**Screening crystals of three elements for a chosen Debye temperature**

The question here is which of 14 crystals of three elements has a Debye temperature of 516 K, within 10 K. We calculate the Debye temperature one candidate at a time with PET-OMat-S in UPET. The table below lists the volume per atom for each candidate, taken from earlier calculations.

```
candidate  structure  volume per atom (Å³)
Ni3PtSi4          Pm                 12.97
LaCu2Pt3        Cmmm                 17.68
Ti2Al2Cu         R3m                 15.91
TiAl2Cu         Imm2                 15.13
MoSnO4        I4_1md                 12.28
Mg3CdGe2       Pn-3m                 22.56
Zr3TaN4         R-3m                 11.75
NaGaS2        I4/mcm                 20.80
NiCuRh          Imm2                 12.39
HfNiGe        P6_3mc                 15.73
AlIn2As3        P3m1                 27.50
TiNbMo2         Imm2                 16.50
Al2RhRu       P4/mmm                 13.49
ZrHfC2        P4/mmm                 12.79
```

Earlier results for crystals of three elements show that those with a larger volume per atom mostly have a lower Debye temperature, and we use this to guide the choice. We begin with ZrHfC2. The calculation gives 579 K. The result exceeds the target. The next choice, TiAl2Cu, has a larger volume per atom of 15.13 Å³ and gives 445 K. The linear estimate from the last two results is a volume per atom of about 13.89 Å³. We take Al2RhRu (13.49 Å³), the closest one left, and get 519 K. So Al2RhRu is our crystal, with 519 K, close enough to 516 K. We needed three runs.